In this part we want to find which of 11 crystals of 5 elements has a band gap of 3.257 eV, within 0.100 eV. The band gap is calculated for one candidate at a time with r2SCAN in VASP. For the crystal structures we relied on a previous relaxation done with PBEsol.

The table below lists the mean atomic mass of each candidate, which we already know.

```
candidate              mean atomic mass (u)
Li4Ti2SiGeO10 (P-4m2)                    21
AlGaInAs2P (Cc)                          65
MgZn2CdSi2O8 (C2)                        32
MgZn2CdGe2O8 (Imm2)                      39
BaZrNbPbO6 (Pmmm)                        62
AlGaIn2As3P (Pm)                         73
AlGa3Ag4Te4Se4 (C2)                      93
Ba2CaTi4PbO12 (I4mm)                     45
Au2SeC2SN2 (Pm)                          70
LuScTaNbO8 (P2)                          52
ScAlGaInN4 (Imma)                        39
```

Earlier results for crystals of 5 elements show that those with a higher mean atomic mass mostly have a smaller band gap. We used this to guide which candidate to try. For BaZrNbPbO6, our first candidate, we get a band gap of 0.000 eV. Since this is too low, the next candidate should have a lower mean atomic mass. We chose Li4Ti2SiGeO10 (21 u) and got 4.008 eV. The linear estimate from the last two results is a mean atomic mass of about 29 u. We chose MgZn2CdSi2O8, the nearest of those left at 32 u, and got 3.209 eV. Since this is within the tolerance of the target, we can stop here.